BaPb3 (R-3m): solving for the share of Pb replaced by Ge that yields a given lattice parameter c

This search looks for the share of Pb replaced by Ge that brings the lattice parameter c of BaPb3 (R-3m) to 23.50 Å within 0.20 Å, using VASP with r2SCAN. Calculations are possible at 0, 22.2, 66.7, 77.8 and 100 %, and at no other settings.

We start at 22.2 % and get 25.60 Å. That is too high, and one run does not tell us which way to go, so we try 77.8 % next. It gives 23.50 Å. This meets the target within the tolerance. The search took two runs in total.